The volume per atom of TiVGe2 (Pmmm) is to be brought to 14.192 Å³, within 0.030 Å³. The required pressure is found by runs with PBEsol, done in GPAW. Available settings: 0, 1.5, 3, 4.5 and 6 GPa. No other settings can be run.

A first run at 1.5 GPa gives 14.613 Å³. 4.5 GPa is chosen next. The reason is that the current value is too high and pressure lowers the volume per atom. The run at 4.5 GPa gives 14.328 Å³. A straight line through the last two results points to about 5.9 GPa. The closest available setting, 6 GPa, gives 14.196 Å³. The target of 14.192 Å³ is therefore reached within the tolerance. The search stops here.